**Finding the thickness of a film with (110) faces that gives AlAs (zinc blende) a chosen ionisation energy**

What thickness of a film with (110) faces brings the ionisation energy of AlAs (zinc blende) to 5.855 eV? We accept anything within 0.020 eV and find it with HSE06 calculations in VASP 6.6.1. Before any of this, the structures had already been relaxed with PBE. The list of possible settings is short: 4.1, 8.1, 12.2 and 16.2 Å. Nothing outside that list can be run.

Starting at 12.2 Å, we get 5.804 eV. That is too low, and from one run we can't tell which way to go. So we try 8.1 Å as well, which gives 5.845 eV. That falls within the tolerance, so we are done.